Finding the thickness of a film with (010) faces that gives Sc2S3 (C2/m) a chosen band gap

For Sc2S3 (C2/m), the question is at which thickness of a film with (010) faces the band gap reaches 0.952 eV, within 0.020 eV. Calculations with PBEsol in VASP answer it one run at a time. It helps to keep in mind that the calculations cover just 5.5, 10.9, 16.4 and 21.9 Å, and nothing beyond these settings.

The search opens at 5.5 Å, with a result of 1.403 eV. The first run already used a setting at one end of the available range, and its result came out too high. That leaves only settings on one side to try, so the next run uses 10.9 Å. It gives 1.319 eV.

Continuing in the same direction, to 16.4 Å, gives 1.000 eV, since the previous step had not gone far enough. That was a move in the right direction, though it fell short. Going further, to 21.9 Å, gives 0.949 eV. This is close enough to the target of 0.952 eV, so the search stops after four runs.

For reference, all the runs mentioned so far are collected here in the order they were made.

| thickness (Å) | band gap (eV) |
|---|---|
| 5.5 | 1.403 |
| 10.9 | 1.319 |
| 16.4 | 1.000 |
| 21.9 | 0.949 |